Among 9 crystals of three elements, one with a density of 6.60 g/cm³ is sought. The tolerance is 0.10 g/cm³. Candidates are calculated one after the other with PET-OMAD-S in UPET. The table below gives the known mean atomic mass of each candidate.

| candidate | mean atomic mass (u) |
|---|---|
| Cd4Te3Se (Cm) | 113.9 |
| B5P3N2 (R3m) | 17.5 |
| ZrMoN2 (P3m1) | 53.8 |
| CaLaBi (Cmm2) | 129.3 |
| Ga5Sb3As2 (Imm2) | 86.4 |
| K2AuP (Cmcm) | 76.5 |
| LiPN2 (I-42d) | 16.5 |
| InAuS2 (I-42d) | 94.0 |
| ScAlP2 (P3m1) | 33.5 |

Earlier results for crystals of three elements show a trend. Those with a higher mean atomic mass mostly have a higher density. This guides the choice. The rule applies only to crystals of three elements.

ScAlP2 is calculated first. Its density is 2.43 g/cm³.

That is too low. The next candidate has a higher mean atomic mass. It is CaLaBi, with a mean atomic mass of 129.3 u. It gives 6.53 g/cm³.

This is the crystal sought. The search is complete.